Which of 11 crystals that contain iodine has a band gap of 1.32 eV, within 0.08 eV? The band gap is calculated with rev-vdW-DF2 in VASP 6.6.1, one candidate at a time.

From earlier calculations, the mean nearest-neighbour distance is known for every candidate:

\begin{tabular}{lr}
\hline
candidate & mean nearest-neighbour distance (Å) \\
\hline
Ag2ICl (Amm2) & 2.885 \\
CoNiI4 (C2/m) & 2.660 \\
Cr4S3I4O (Pmm2) & 2.417 \\
NbAsI (P-6m2) & 2.734 \\
PbIBr (R3m) & 3.125 \\
LiAgReI6 (R3) & 2.790 \\
Ge3SnI8 (P3m1) & 3.066 \\
TeI4 (I4\_1/amd) & 2.893 \\
IrTe6I3 (R-3c) & 2.819 \\
CaSnI2F2 (P4mm) & 2.704 \\
ZnPbBiI (P-6m2) & 2.864 \\
\hline
\end{tabular}

Among crystals that contain iodine, a larger mean nearest-neighbour distance has mostly gone with a larger band gap in earlier results. The choice follows this trend. Starting with CoNiI4 gives 0.00 eV. That is too low, so the next candidate has a larger mean nearest-neighbour distance: TeI4, at 2.893 Å. It gives 1.36 eV. This crystal meets the target of 1.32 eV, and the search ends after two runs.